Goal: a minimum direct gap of 5.8 eV for SiBPN4 (R3), within 0.1 eV, by varying the biaxial strain in the (10-10) plane. All runs use sX-LDA in VASP. Crystal structures come from a prior relaxation with r2SCAN. The available settings are 0, +1.5, +3 and +4.5 %. Runs at other settings are not possible.

The first run, at +3 %, gives 5.5 eV. To find the direction from a result that is too low, a second run is made at 0 %, giving 5.8 eV. The result lies within the tolerance of the target, and the search stops after two runs.